**Screening of crystals of space group C2/m for a given density**

Candidates are taken from 10 crystals of space group C2/m and calculated one by one with the unnamed plane-wave code at the LDA level, until one has a density within 0.100 g/cm³ of 8.166 g/cm³. Mean atomic mass is already known for each candidate:

| candidate | mean atomic mass (u) |
|---|---|
| Ti4VCrC4 | 34.2 |
| ZrSiGe2Te8 | 107.1 |
| GeSn3Se2S6 | 64.9 |
| Ti5WC6 | 41.3 |
| TiO2 | 26.6 |
| BaBiO3 | 78.9 |
| NiAu3 | 162.4 |
| V2Cd2O7 | 39.9 |
| LaYO3 | 55.2 |
| Nb6C5N | 52.6 |

For crystals of space group C2/m, earlier results indicate that the density is mostly higher where the mean atomic mass is higher. Candidates are selected accordingly. Candidate 1: LaYO3, result 6.491 g/cm³. Too low. Next candidate with a higher mean atomic mass: BaBiO3 (78.9 u), result 8.233 g/cm³. This is the crystal being searched for, and the search ends.